Which of 11 films with (100) faces has an ionisation energy of 6.8 eV, within 0.1 eV? The ionisation energy is calculated for one candidate at a time with HSE06 in VASP. The table below lists the band gap of each candidate, taken from earlier calculations.

| candidate | crystal structure | film | band gap (eV) |
|---|---|---|---|
| Ga2In3P5(100) | I-4m2 | 6.0 Å | 1.06 |
| Ag2GeTeS2(100) | Imm2 | 8.3 Å | 2.03 |
| Ca2SnO4(100) | Pbam | 14.3 Å | 3.06 |
| Ba2MgAs2(100) | Cmc2_1 | 9.1 Å | 1.04 |
| Ag2SiSe3(100) | Cmc2_1 | 18.0 Å | 1.96 |
| CdAg2SiTe4(100) | I-42m | 12.5 Å | 1.62 |
| SrAlGaSe4(100) | P4/nbm | 7.7 Å | 3.46 |
| InAlN2(100) | Pna2_1 | 8.6 Å | 2.15 |
| Mg2InCuS4(100) | I-42m | 14.0 Å | 2.30 |
| Ba2HfSe4(100) | I4/mmm | 12.8 Å | 1.40 |
| SiO2(100) | rutile | 8.4 Å | 6.83 |

Among films with (100) faces, a larger band gap has mostly gone with a higher ionisation energy in earlier results. This trend guides the choice of candidates. The first candidate is Mg2InCuS4(100), with a calculated ionisation energy of 5.8 eV. The result is below the target. The search therefore moves to a crystal with a larger band gap, Ca2SnO4(100) (3.06 eV), which gives 6.6 eV. The last two results, joined by a straight line, meet the target at a band gap of about 3.25 eV. Of the remaining crystals, SrAlGaSe4(100) (3.46 eV) is closest. It gives 6.8 eV. This value matches 6.8 eV within the tolerance, so this crystal is the one that was looked for.